### Finding a wanted formation energy among crystals of three elements

Among 11 crystals of three elements, I searched for one with a formation energy of −2.234 eV/atom, within 0.100 eV/atom. The calculations used MACE-MPA-0+D3(BJ) in MACE 0.3.16, one candidate per run.

Here is the mean nearest-neighbour distance of each candidate, taken from earlier calculations.

\begin{tabular}{lr}
\hline
candidate & mean nearest-neighbour distance (Å) \\
\hline
Y3TaO7 (Cmcm) & 2.1006 \\
CsAsO2 (Pbcm) & 2.0785 \\
Si5PbN8 (R-3m) & 1.8602 \\
Zn2TeSe (P3m1) & 2.5038 \\
ZnSnP2 (I-42d) & 2.4124 \\
ScIn3O6 (R3) & 2.1137 \\
SiGeO4 (P2) & 1.6655 \\
InAuSe2 (P-4m2) & 2.6066 \\
Al3BiAs2 (Imm2) & 2.4989 \\
LaAlO3 (Imma) & 2.0190 \\
GaInTe2 (R3m) & 2.6727 \\
\hline
\end{tabular}

I went by a trend seen in earlier results for crystals of three elements. Those with a larger mean nearest-neighbour distance mostly have a higher formation energy. The first candidate is GaInTe2. Its formation energy comes out as −0.306 eV/atom. Too high, so I picked ScIn3O6, whose mean nearest-neighbour distance is smaller at 2.1137 Å. Its result is −2.275 eV/atom. This is the one. The search among the crystals stops here.